### Locating the biaxial strain in its plane at which ZrSn3S8 (single layer) reached the desired film height

Calculations with r2SCAN in VASP were made to find at which biaxial strain in its plane the film height of ZrSn3S8 (single layer) would come to 2.943 Å, with a tolerance of 0.009 Å. No settings other than -2.4, -1.2, 0, +1.2 and +2.4 % could be used for the runs.

At −2.4 %, the first calculation yielded 3.069 Å. The first run used the extreme setting at one end of the available range, and its value was already too high. Only settings on one side of it could therefore bring the value down, and the next run used −1.2 %, which gave 3.023 Å. The last two runs, joined by a straight line, pointed to about +0.9 %. The next run was therefore made at +1.2 %, the nearest setting available, and gave 2.937 Å. Since the value was within the tolerance, the search concluded, having required three runs in all.